# Screening of crystals that contain fluorine for a target longitudinal speed of sound

We searched 13 crystals that contain fluorine for a crystal whose longitudinal speed of sound equals 4.045 km/s to within 0.100 km/s, calculating one candidate at a time with SevenNet-0 in SevenNet.

For each candidate, the volume per atom was already available from earlier calculations and is listed here.

```
candidate         structure  volume per atom (Å³)
Sr2SbF               P4/mmm                30.038
K2ZnCdF6             P4/mmm                16.116
KNiF3      cubic perovskite                13.511
CsTlPb2F6                R3                22.549
Ti2NClF2               Pmmm                13.659
TiTl2F6               P-3m1                17.451
LaCN2F                 Cmcm                13.470
Cs2ScInF6             Fm-3m                20.986
CsNaBeF4               P6_3                18.657
ThRb2F6               P-62m                18.101
Mg3CdH6F2              Amm2                11.383
NdCN2F                 Cmcm                12.989
SrPbF4                 R-3m                17.334
```

Earlier results for crystals that contain fluorine had shown a tendency for those with a larger volume per atom to have a lower longitudinal speed of sound, and the search made use of this. A first calculation for CsNaBeF4 yielded a longitudinal speed of sound of 3.405 km/s. The value was below the target. A crystal with a smaller volume per atom, SrPbF4 at 17.334 Å³, was calculated next and yielded 4.075 km/s. This crystal was therefore the one sought, and the search ended.